Finding the share of Se replaced by Te that gives Sn4Se3S5 (R3m) the wanted lattice parameter c

For Sn4Se3S5 (R3m), we search for the share of Se replaced by Te that gives a lattice parameter c of 19.152 Å within 0.070 Å, calculating each setting with PET-OMat-S in UPET. Keep in mind that calculations are available only at 0, 33.3, 66.7 and 100 %, so the answer has to be one of these settings.

At 100 %, the first calculation yields 19.603 Å.

Result of the first run, at an extreme setting: too high. Settings on one side are therefore excluded, and 66.7 % is run next. It gives 19.270 Å.

We moved in the right direction but fell short, so the next run is at 33.3 %, further on. It gives 18.941 Å.

Between 33.3 % and 66.7 % there is no further setting to try, and neither of them is within the tolerance of the target, which lies between their results. The best we can report is 66.7 %, giving 19.270 Å. If we draw a straight line between the two results, it crosses 19.152 Å near 55 %.